Which of the crystals of space group R3 that contain silicon has the wanted minimum optical phonon frequency

The task is to find, among 9 crystals of space group R3 that contain silicon, a crystal with a minimum optical phonon frequency of 167 cm⁻¹, to within 3 cm⁻¹. Each candidate is calculated separately with SevenNet-l3i5 in SevenNet.

The volume per atom of each candidate has been calculated before. These results are collected below.

| candidate | volume per atom (Å³) |
|---|---|
| Si3Ge3N8 | 10.652 |
| Mg2SiGeO6 | 9.546 |
| Zr3Si3N8 | 11.913 |
| FeCo3Si4 | 10.914 |
| Ir8Si7Ge | 13.659 |
| Co3RuSi3Ge | 11.853 |
| Co3PtSi4 | 11.800 |
| FeNi3Si4 | 11.275 |
| Co3IrSi4 | 11.616 |

Earlier results for crystals of space group R3 that contain silicon show that those with a larger volume per atom mostly have a lower minimum optical phonon frequency. We use this to guide the choice.

Our first calculation is for Zr3Si3N8. The minimum optical phonon frequency is 119 cm⁻¹. Too low. To bring the value up, we move to a smaller volume per atom. The next candidate is FeCo3Si4 with 10.914 Å³, and it gives 166 cm⁻¹. That value is near enough to the target, and we stop here with this crystal.